# Search over strain along [11-20] under uniaxial stress for a target mean nearest-neighbour distance in MgZn4S5 (R3m)

This entry tracks a search over strain along [11-20] under uniaxial stress for MgZn4S5 (R3m). The target is a mean nearest-neighbour distance of 2.3396 Å within 0.0005 Å, and each run uses r2SCAN in VASP. We can run at -3.6, -2.4, -1.2 and 0 %, with nothing in between.

At 0 %, the first calculation returns 2.3416 Å.
Current result is too high, and stretching a crystal usually moves its atoms apart. That points to -2.4 %, which comes out at 2.3366 Å.
Drawing a straight line through the two latest results puts the target at about -1.0 %, so -1.2 % is used as the nearest available setting. Result: 2.3398 Å.
That is within tolerance, so the search stops here.